The question was at which biaxial strain in the (0001) plane the minimum direct gap of BN (P6_3/mmc) reaches 3.330 eV, within 0.020 eV. I answered it with LDA calculations in Quantum ESPRESSO 7.5. The setup allows runs at -3, -1.5, 0, +1.5 and +3 %, but not at any other setting.

Starting at −3 %, the calculation gave 3.670 eV. After the first result came back too high at an end of the range, the search could only go one way. −1.5 % was next in line and returned 3.552 eV. A linear estimate from the last two runs gives about +1.3 %. Running at +1.5 %, the nearest setting available, gave 3.320 eV. Since that falls inside the tolerance, no further runs were needed. In total it took three runs.